Using VASP and PBE, the surface energy of 12 films that contain tungsten is calculated candidate by candidate until one reaches 1.44 J/m² within 0.06 J/m². Before starting, we collect the mean nearest-neighbour distance of each candidate from earlier calculations in a table.

| candidate | crystal structure | film | mean nearest-neighbour distance (Å) |
|---|---|---|---|
| HfWO4(100) | P2_1 | 5.0 Å | 1.9857 |
| NbWO4(010) | Cmmm | 14.2 Å | 1.9786 |
| MgWO4(001) | P2/c | 7.5 Å | 1.8590 |
| NbW2Si6(100) | C2/m | 16.0 Å | 2.5933 |
| WMo2Si6(001) | C222 | 13.2 Å | 2.5216 |
| AgW2(11-20) | CdI2 type | 9.3 Å | 2.6602 |
| CoWP(010) | Pnma | 7.5 Å | 2.2933 |
| NbWSi4(100) | C2/m | 4.0 Å | 2.5326 |
| TaWSi4(100) | Cmmm | 9.2 Å | 2.5923 |
| Ta2WSi6(001) | C222 | 19.7 Å | 2.5551 |
| TaW2Mo2(010) | Fmm2 | 9.1 Å | 2.7117 |
| HfW(100) | Cmmm | 6.7 Å | 2.7206 |

Earlier results for films that contain tungsten show that those with a larger mean nearest-neighbour distance mostly have a higher surface energy. This guides the choice of the next candidate.

A first calculation on TaW2Mo2(010) returns 2.90 J/m². Too high, then. Next is HfWO4(100), whose mean nearest-neighbour distance of 1.9857 Å is smaller, and it yields 0.83 J/m². Next, a linear estimate gives a mean nearest-neighbour distance of about 2.1996 Å, and CoWP(010), with 2.2933 Å, is the closest candidate left. It gives 2.49 J/m². In this exercise the search finds no crystal. The results so far, read with the guiding rule, narrow the mean nearest-neighbour distance of the wanted crystal to the range from 1.9857 Å to 2.2933 Å. No untried candidate has a value in that range. The best result, 0.83 J/m², belongs to HfWO4(100).